At which strain along [1-100] under uniaxial stress does the uniaxial stress of TiCoNiSi6 (P3m1) come to 1.20 GPa, to within 0.30 GPa? Calculations with AM05 in SIESTA are used to answer this. Calculations are available only at the following settings: -2, -1, +1 and +2 %.

A first calculation at -1 % returns -1.47 GPa. So far the result is too low. It is known that more stretching needs more tensile stress. The search therefore moves to +2 %, which yields 2.86 GPa. From the last two runs, a linear estimate puts the target at about +0.8 %. Of the settings available, +1 % lies closest, and there the result is 1.36 GPa. With this result inside the tolerance, the search is complete after three runs.